**Finding the biaxial strain in the (0001) plane that gives Si5SnC6 (P3m1) a chosen effective electron mass**

Suppose we need the effective electron mass of Si5SnC6 (P3m1) to be 0.500 mₑ, within 0.005 mₑ. We find the biaxial strain in the (0001) plane that achieves this by calculating with PBE in GPAW at one setting after another. Runs were not possible at arbitrary settings. We could use -2.4, -1.6, -0.8 and 0 % and no others.

At −2.4 %, the starting point, the calculation yields 0.539 mₑ. We started at the edge of the range of settings. That result was too high, which left only the settings on one side as candidates. Of these, −1.6 % came next, with a result of 0.503 mₑ. That is close enough to the target of 0.500 mₑ, and no further runs were needed. In total the search took two runs.